# Finding the thickness of a film with (001) faces at which TiCoSi (Pnma) has a desired mean nearest-neighbour distance

Using MACE with MACE-MPA-0, we searched for the thickness of a film with (001) faces that brought the mean nearest-neighbour distance of TiCoSi (Pnma) to 2.375 Å, within a tolerance of 0.001 Å. Only the settings 3.4, 6.9, 10.3 and 13.8 Å were available for the calculations.

A first calculation was performed at 6.9 Å and yielded 2.364 Å. The result fell short of the target. Since one run could not indicate the direction, a further run followed at 3.4 Å, which gave 2.359 Å. The result moved further from the target, and the search turned to the other side, at 13.8 Å, which gave 2.375 Å. This met the target of 2.375 Å within the tolerance, completing the search after three runs.